Search for the biaxial strain in the (001) plane that yields a target mean nearest-neighbour distance in Si3Ge2Sn (Imm2)

The biaxial strain in the (001) plane required for the mean nearest-neighbour distance of Si3Ge2Sn (Imm2) to reach 2.443 Å, within a tolerance of 0.002 Å, is located by a series of PBEsol runs in VASP. Only the settings -2.4, -1.2, 0, +1.2 and +2.4 % were accessible to the calculations.

A value of 2.431 Å results from the initial calculation at 0 %.

The current value was too low. Given that stretching a crystal usually moves its atoms apart, a run at +1.2 % was carried out, and 2.443 Å was found. The result falls within the tolerance, and the search was terminated at this point.